Target elastic constant C44 in crystals of space group P6_3mc: a candidate search

The question is which of 11 crystals of space group P6_3mc has an elastic constant C44 of 12.85 GPa, within 2.00 GPa. The elastic constant C44 is calculated for one candidate at a time with SevenNet-l3i5+D3(BJ) in SevenNet 0.13.0. Earlier calculations provide formation energy for all candidates, as summarised below.

```
candidate  formation energy (eV/atom)
Ga2InAs3                      −0.2354
HgCdSe2                       −0.3575
GaInS2                        −0.6338
In2TeSe                       −0.3705
ZnHgSe2                       −0.3802
Ga2InN3                       −0.3514
HfSiC2                        −0.0270
GaInSe2                       −0.4938
SiC                           −0.3146
Ga2InSb3                      −0.0518
MgHgSe2                       −0.6659
```

For crystals of space group P6_3mc, earlier results show that a higher formation energy mostly goes with a higher elastic constant C44. This was used to guide the choice. A first calculation for SiC yields 106.63 GPa. Too high a value is obtained, so the search moves to a lower formation energy. GaInS2, at −0.6338 eV/atom, gives 6.62 GPa. To bring the result up, ZnHgSe2 was tried, having a higher formation energy of −0.3802 eV/atom. It gives 12.77 GPa. The result lies within tolerance, so this is the crystal being searched for.